## Finding the biaxial strain in the (100) plane that gives SiGe (Pmma) a desired maximum zone-centre phonon frequency without LO shift

At which biaxial strain in the (100) plane does the maximum zone-centre phonon frequency without LO shift of SiGe (Pmma) come to 474 cm⁻¹, within a tolerance of 1 cm⁻¹? To answer this, a series of PBE calculations was run in GPAW 26.7.0. Calculations are available only at -2.4, -1.2, 0, +1.2 and +2.4 %, so the answer can be given only in terms of these settings.

The first run, at 0 %, gives 468 cm⁻¹. The result falls short of the target, and because one run gives no indication of direction, a second run at +2.4 % is needed. It returns 455 cm⁻¹.

A linear estimate based on the last two runs puts the target near -1.1 %. Since the closest setting available is -1.2 %, the run is made there, with a result of 474 cm⁻¹. This lies within the tolerance of the target, and the search therefore ends here.